**Search among crystals that contain selenium for a given isotopically pure lattice thermal conductivity at 300 K**

Which of 12 crystals that contain selenium has an isotopically pure lattice thermal conductivity at 300 K of 1.8 W/(m K), within 0.4 W/(m K)? Runs with PET-OMAD-S in UPET 0.3.1 test one candidate at a time.

Table: Debye temperature for each candidate, from earlier calculations.

```
candidate           elastic Debye temperature (K)
Cd6Te3Se2S (P3m1)                             169
Mg2AlAgSe4 (I-42m)                            225
Ca2MgSe3 (P-3m1)                              333
CdHgTeSe (Pmm2)                               145
Zn3CdSe2S2 (P3m1)                             267
BeCdTeSe (Pmm2)                               239
Cd2HgSe3 (P3m1)                               163
Mg3BeSe4 (P-43m)                              281
NaInSe2 (R-3m)                                243
CdHg2SeS2 (Cmc2_1)                            163
BaSe (rock salt)                              203
TaCu3Se4 (P-43m)                              214
```

For crystals that contain selenium, earlier results link Debye temperature and isotopically pure lattice thermal conductivity at 300 K. A higher Debye temperature mostly comes with a higher isotopically pure lattice thermal conductivity at 300 K. The choice below follows this.

1. The first candidate, BeCdTeSe, gives 9.8 W/(m K).
2. This is too high. The next choice is CdHgTeSe, whose Debye temperature is lower, at 145 K. It gives 0.8 W/(m K).
3. Below the target. Next candidate: Cd2HgSe3, with a higher Debye temperature of 163 K. Result: 1.5 W/(m K).

This crystal is the one sought. The search ends.